The search covers 14 crystals of space group C2/m, of which one with a formation energy of -1.468 eV/atom, to within 0.080 eV/atom, is required. Each candidate is calculated individually with PBEsol in SIESTA 5.4.2.

The following table lists the candidates together with their known mean atomic mass.

```
candidate   mean atomic mass (u)
AuPd2Pt12                  183.4
AlCu                        45.3
CsRbLi4Cl6                  38.2
InNi2                       77.4
Mn2PdPt                    102.8
LaInAu2O4                   89.0
TaNbMo2                    116.4
HfNb2CN2                    67.4
CdSiO3                      37.7
Ni2Pt2W                    138.3
Na2CoSiO4                   24.6
Cr2CuS4                     42.3
Co2Cu                       60.5
Ta2NbTe6                   135.6
```

In earlier results for crystals of space group C2/m, the mean atomic mass and the formation energy mostly rise together, those with a higher mean atomic mass having a higher formation energy. This serves as a guide to the choice.

The first calculation, for CdSiO3, gives a formation energy of -1.969 eV/atom.

Since the value falls short of the target, the next candidate should have a higher mean atomic mass. The choice falls on HfNb2CN2 (67.4 u), which gives -1.422 eV/atom.

The result matches the target of -1.468 eV/atom, so this crystal is the one sought.